I looked for a crystal among 10 crystals of space group P-4m2 with a minimum direct gap of 2.7 eV, within 0.1 eV, calculating the minimum direct gap for one candidate at a time with r2SCAN+rVV10 in VASP. All calculations used structures that had previously been relaxed with PBEsol.

I used the already known mean atomic masses of the candidates, collected in the following table.

| candidate | mean atomic mass (u) |
|---|---|
| HfGeO4 | 52.52 |
| Zr2HfTiO8 | 44.73 |
| Zr3HfO8 | 48.35 |
| GaInP2 | 61.62 |
| ZrTiO4 | 33.85 |
| ZrTiSe4 | 75.83 |
| GaInAs2 | 83.60 |
| Cd2TeSe | 107.85 |
| ZrTiS4 | 44.56 |
| NbAlO4 | 30.65 |

I picked the next candidate using a trend seen in earlier results for crystals of space group P-4m2, where those with a higher mean atomic mass mostly have a smaller minimum direct gap.

1. For the first candidate, GaInP2, the calculation gives 1.4 eV.
2. Because this is too low, I picked Zr2HfTiO8 next, with a lower mean atomic mass (44.73 u). The calculation yields 2.8 eV.

That is within the tolerance of the target, and I stopped the search at this crystal.